A formation energy of −0.70 eV/atom, to within 0.07 eV/atom, is wanted from among 11 crystals of space group Imm2 that contain carbon. The formation energy is worked out in SevenNet with SevenNet-l3i5, one crystal at a time.

Each candidate has a known mean nearest-neighbour distance from earlier calculations. They are as follows.

```
candidate  mean nearest-neighbour distance (Å)
Si2GeSnC2                                 2.06
TiTaNbC3                                  2.21
TiTaVC3                                   2.13
Hf2TiCN2                                  2.22
Zr2HfCN2                                  2.29
Si2Ge2PbC                                 2.12
Nb2WCN2                                   2.19
NaLiC2                                    1.85
TiTaWC3                                   2.19
TaSi2C3                                   1.93
Si3GeC2                                   2.02
```

In earlier results for crystals of space group Imm2 that contain carbon, the formation energy was mostly lower where the mean nearest-neighbour distance was larger. This rule, limited to crystals of space group Imm2 that contain carbon, informs the selection.

The first candidate is TaSi2C3, with a formation energy of −0.08 eV/atom. Above the target, so the search moves to a larger mean nearest-neighbour distance. Si2GeSnC2, with 2.06 Å, gives 0.17 eV/atom. The result for Si2GeSnC2 moved away from the target, against the rule of thumb. So mean nearest-neighbour distance is not all that counts. The search continues. Since the value is too high, Hf2TiCN2 is chosen for its larger mean nearest-neighbour distance of 2.22 Å. Its result is −1.53 eV/atom. Joining the last two points with a straight line gives a mean nearest-neighbour distance near 2.14 Å. TiTaVC3, with 2.13 Å, is nearest among the rest and gives −0.67 eV/atom. The crystal matches the target of −0.70 eV/atom, so no further crystals need checking.